Search over share of La replaced by Sc for a target volume per atom in LaSiGe (I-4m2)

Calculations with PBE in SIESTA are used to find the share of La replaced by Sc at which the volume per atom of LaSiGe (I-4m2) equals 20.2 Å³ to within 0.2 Å³. The available settings are limited to 0, 25, 50, 75 and 100 %, and no runs are possible in between.

The first run, at 100 %, gives 19.0 Å³.
Setting 50 % was chosen next. The first run, at the end of the available range, had given a value below the target, which leaves only settings on one side. The run with 50 % gives 21.3 Å³.
Fitting a straight line to the last two results puts the target near 74 %. A run at 75 %, the nearest available setting, yields 20.1 Å³.
That meets the target of 20.2 Å³ within the set tolerance, so no further runs are needed.

The table below lists all runs described above, in the order in which they were made.

| share replaced (%) | volume per atom (Å³) |
|---|---|
| 100 | 19.0 |
| 50 | 21.3 |
| 75 | 20.1 |